Which of 14 crystals of two elements has an elastic constant C33 of 540.7 GPa, give or take 10.0 GPa? To answer this, we calculate the elastic constant C33 of one candidate after another, using PET-MAD-S 1.6 in UPET. Before starting, we gather the volume per atom of each candidate from earlier calculations in the following table.

| candidate | volume per atom (Å³) |
|---|---|
| V2In (I4/mmm) | 15.8 |
| LiSb (P4/mmm) | 21.6 |
| Ca2Bi (I4/mmm) | 32.9 |
| GaCu2 (I4/mmm) | 12.5 |
| NbN (I4_1md) | 10.9 |
| PdPt4 (R-3m) | 15.3 |
| NbRu2 (I4/mmm) | 15.1 |
| Nb4Al3 (P6/mmm) | 16.7 |
| Lu2Mg (R32) | 26.5 |
| NbBi (I4_1md) | 23.1 |
| MgAl (R-3m) | 18.8 |
| Al2Te3 (R-3c) | 27.2 |
| CdTe (wurtzite) | 35.2 |
| Si2C (P-3m1) | 13.1 |

We can guide the search with a trend seen in earlier results for crystals of two elements: where the volume per atom is larger, the elastic constant C33 is mostly lower.

The first candidate is MgAl, and the calculation gives 110.0 GPa. Too low. A crystal with a smaller volume per atom should bring us closer, so we try NbN with 10.9 Å³, which gives 542.3 GPa. That makes this crystal the one sought, and no further candidates need to be checked.